**Finding a match for a specified work function among films with (101) faces that contain oxygen**

The goal was to identify which of 12 films with (101) faces that contain oxygen has a work function of 5.6 eV to within 0.1 eV. For this purpose, the work function was calculated with PBEsol in VASP, one candidate after another.

The table below lists the mean nearest-neighbour distance of each candidate, as known from earlier calculations.

```
candidate     crystal structure                    film  mean nearest-neighbour distance (Å)
Li4WO4(101)                I4/m                  11.6 Å                                1.908
Ce2BiO2(101)             I4/mmm                   7.6 Å                                2.425
Sm2TeO2(101)             I4/mmm                   3.8 Å                                2.354
TlNi2SO(101)                  –   7 Å, O at the surface                                2.125
Sm2SbO2(101)             I4/mmm                   3.7 Å                                2.383
FeO(101)               P4_2/mmc                   7.3 Å                                1.868
CuO(101)               P4_2/mmc                   5.1 Å                                1.837
Ag3SeO2(101)                  –  8 Å, Se at the surface                                2.134
PtO(101)               P4_2/mmc                   8.0 Å                                2.002
Cu3SO2(101)                   –   8 Å, S at the surface                                1.942
Gd2BiO2(101)             I4/mmm                  11.2 Å                                2.414
Cu3SeO2(101)                  –  8 Å, Se at the surface                                1.967
```

The choice of candidates was guided by earlier results for films with (101) faces that contain oxygen, in which a larger mean nearest-neighbour distance mostly goes together with a smaller work function.

The search started with Sm2SbO2(101), whose work function comes out as 3.8 eV. As the value lies below the target, the search continued with TlNi2SO(101), which has a smaller mean nearest-neighbour distance of 2.125 Å and gives 4.7 eV. Going by a linear estimate through the last two results, the target lies at a mean nearest-neighbour distance near 1.867 Å. Among the remaining crystals, FeO(101) is closest with 1.868 Å, and it gives 4.8 eV. This is below the target, so we turned to a crystal with a smaller mean nearest-neighbour distance, namely CuO(101) (1.837 Å), which gives 5.6 eV. With agreement within the tolerance, this crystal is the one sought, found after four runs.